We ask what pressure brings the band gap of Zn5Se2S3 (R3m) to 2.28 eV, allowing a deviation of 0.01 eV. The answer is sought through calculations with r2SCAN+D3(BJ)-ATM in the unnamed plane-wave code. The calculations, however, can be carried out only at the settings 0, 1, 2 and 3 GPa, and the answer must therefore be sought among these values.

A first calculation at 2 GPa yields 2.23 eV. The result falls short of the target. With only one run it is not yet known which way the setting should change, so a second run follows at 0 GPa, and it yields 2.13 eV.

A linear estimate from the last two results places the target at about 3.0 GPa, so the next run is made at 3 GPa, the closest setting available, and gives 2.28 eV. This lies within the tolerance, and the search ends here.